Setting the maximum zone-centre phonon frequency without LO shift of AlGaBiSb (P3m1) by varying the biaxial strain in the (0001) plane

Which biaxial strain in the (0001) plane gives AlGaBiSb (P3m1) a maximum zone-centre phonon frequency without LO shift of 303 cm⁻¹, allowing 1 cm⁻¹? The answer comes from calculations with PBE, run in GPAW 26.7.0. Runs can only be done at -1.5, -0.75, 0, +0.75 and +1.5 %. Nothing in between is available.

At 0 %, the first calculation yields 298 cm⁻¹. The value is below the target. To find the direction, a second run is made at -1.5 %, giving 303 cm⁻¹. This lies within the tolerance, and the search ends.